Selection by electron–phonon coupling constant within crystals of two elements

A search was undertaken among 11 crystals of two elements for an electron–phonon coupling constant of 0.09, within 0.02. Candidates are treated individually, with r2SCAN in the unnamed code. Earlier calculations give the following values of the Fermi velocity for the candidates.

```
candidate   structure  mean Fermi velocity (×10⁵ m/s)
RhIr             R-3m                             6.3
TaMo2          I4/mmm                             8.1
ScAg2          I4/mmm                             5.5
AgPt3      Cu3Au type                             4.4
V2Al           I4/mmm                             3.0
Ag3Pd      Cu3Au type                             9.8
Ag3Pd          I4/mmm                            11.1
Nb3Au            Cmmm                             4.7
PtRu3           P-6m2                             5.2
TiS         NiAs type                             2.7
TaW2        CdI2 type                             7.4
```

The choice among the candidates draws on earlier results for crystals of two elements, in which those with a higher Fermi velocity mostly have a smaller electron–phonon coupling constant. The first candidate is Nb3Au, whose electron–phonon coupling constant comes out as 0.52. The result lies above the target. Accordingly, Ag3Pd (I4/mmm) was selected, whose Fermi velocity of 11.1 ×10⁵ m/s is higher. Its calculation yielded 0.09. The result matches the target of 0.09, so this is the crystal that was looked for.